## A screen of crystals that contain tungsten by net spin moment per atom

Which of 10 crystals that contain tungsten has a net spin moment per atom of 0.59 μB, within 0.01 μB? The net spin moment per atom is calculated for one candidate at a time. The calculations use r2SCAN in VASP. We start from known values. Earlier calculations give the density of states near the Fermi level of all candidates, listed here.

| candidate | structure | DOS within 0.2 eV of the Fermi level (states/eV per atom) |
|---|---|---|
| Sr2CuWO6 | Fm-3m | 0.20 |
| Co3Ni3PtW | P-4m2 | 0.78 |
| CoWPb2O6 | Fm-3m | 0.47 |
| Co7W | Fm-3m | 0.89 |
| Co3W | Cu3Au type | 0.34 |
| Ca2CoWO6 | Fm-3m | 0.42 |
| VWSi | half-Heusler | 0.61 |
| MnW3 | R-3m | 0.75 |
| FeW3 | Fm-3m | 0.55 |
| Co6WMo | P-6m2 | 0.61 |

For crystals that contain tungsten, earlier results link two properties. When the density of states near the Fermi level is higher, the net spin moment per atom is mostly larger. The search follows this trend.

The search begins with Ca2CoWO6. The net spin moment per atom is 0.30 μB.

The value falls short. So the search moves to a higher density of states near the Fermi level. Next is VWSi, with 0.61 states/eV per atom. It yields 0.38 μB.

This lies below the target. A higher density of states near the Fermi level should help. Co3Ni3PtW is taken next, with a density of states near the Fermi level of 0.78 states/eV per atom. The result is 0.59 μB.

That is close enough to 0.59 μB. So this crystal is the answer. It took three runs.